The question was at which biaxial strain in the (001) plane the density of Tl2ICl (Amm2) reaches 6.94 g/cm³, within 0.01 g/cm³. We answered it with rev-vdW-DF2 calculations in Quantum ESPRESSO. The possible settings were -2.4, -1.6, -0.8 and 0 %, and runs were restricted to these.

The first run, at 0 %, gave 6.67 g/cm³. Because stretching a crystal usually lowers its density and the last result was too low, the next setting followed directly: −1.6 %. Its run gave 6.85 g/cm³. Following a straight line through the last two points, the target should be reached near −2.40 %. We used −2.4 %, the nearest available setting, and obtained 6.94 g/cm³. With that, the target was met and the search was closed.